The task is to find the strain along [010] under uniaxial stress at which AlCuBr2Cl2 (Cm) has a volume per atom of 23.466 Å³, within 0.020 Å³. I use PBE+D3(BJ) calculations in VASP for it. Keep in mind that the setup allows -2, -1, 0, +1 and +2 % and nothing else.

I start at 0 % and get 23.243 Å³.

So far the value comes out too low. I choose +2 % next because stretching a crystal usually gives it more volume, and it gives 23.465 Å³.

This meets the target 23.466 Å³ within the tolerance, so no further runs are needed.